Tuning the mean nearest-neighbour distance of Co4C (Pm-3m) by share of Co replaced by Ir

The aim is to find the share of Co replaced by Ir that brings the mean nearest-neighbour distance of Co4C (Pm-3m) to 2.02 Å within 0.01 Å, using PBE calculations performed in the unnamed plane-wave code. The available runs are restricted to the settings 0, 25, 50, 75 and 100 %.

Starting at 75 %, the calculation returns 2.15 Å.

This is above the target, and a single run does not show in which direction to move. A second run is therefore made at 50 %. It gives 2.11 Å.

The last change went the right way but fell short, so the next run is made further on, at 25 %. It gives 2.05 Å.

The last step brought the result closer without reaching the target. A further step to 0 % gives 2.02 Å.

This meets the target within the tolerance, and the search is concluded.